This section records a search for the share of Cl replaced by I that brings the maximum atomic spin moment of CrCl3 (single layer) to 3.15 μB, with a tolerance of 0.01 μB. All runs use revPBE in PySCF 2.15.1. The structures used had previously been relaxed with PBE. Calculations are available only at the following settings: 0, 16.7, 66.7, 83.3 and 100 %.

The first run, at 83.3 %, gives 3.38 μB. This is too high, and one run does not show which way to move, so a second run is made at 66.7 %. It gives 3.34 μB.

This is closer, but not yet close enough, so 16.7 % is tried next, further in the same direction. It gives 3.20 μB. Continuing in the same direction, the next run is made at 0 %, and gives 3.15 μB. This is within the tolerance, and the search ends after four runs.